The task is to find, among 11 crystals that contain potassium, a crystal with an isotopically pure lattice thermal conductivity at 300 K of 2.78 W/(m K) within 0.50 W/(m K). We use PBEsol in GPAW and treat the candidates one by one. The starting point is the transverse speed of sound of each candidate, which earlier calculations supply as follows.

```
candidate         structure  transverse speed of sound (km/s)
CsKS                 P4/nmm                               1.5
KNa2Sb              Heusler                               2.1
KNaTe                P4/nmm                               1.8
KF                rock salt                               2.7
KLiZnTe2              I-4m2                               1.6
K2Se           antifluorite                               1.9
KMgF3      cubic perovskite                               3.9
KIrS2                 P-3m1                               2.6
KCdP                 P4/nmm                               2.2
KTaO3      cubic perovskite                               4.3
KNa2As              Heusler                               2.3
```

Among crystals that contain potassium, a higher transverse speed of sound mostly goes with a higher isotopically pure lattice thermal conductivity at 300 K, as earlier results show. The search uses this relation to choose its candidates.

1. We take KIrS2 first and obtain an isotopically pure lattice thermal conductivity at 300 K of 19.09 W/(m K).
2. This result is too high, so we turn to a crystal with a lower transverse speed of sound: CsKS, whose transverse speed of sound is 1.5 km/s. It gives 0.72 W/(m K).
3. A linear estimate from the last two results places the target near a transverse speed of sound of 1.6 km/s. We take KLiZnTe2, the closest of those left at 1.6 km/s, and obtain 1.15 W/(m K).
4. The value lies below the target. We therefore choose KNaTe, with a higher transverse speed of sound of 1.8 km/s, and obtain 1.46 W/(m K).
5. Too low a value calls for a higher transverse speed of sound. With 1.9 km/s, K2Se fits, and its calculation yields 2.88 W/(m K).

Here the result agrees with the target of 2.78 W/(m K), which identifies this crystal as the one sought.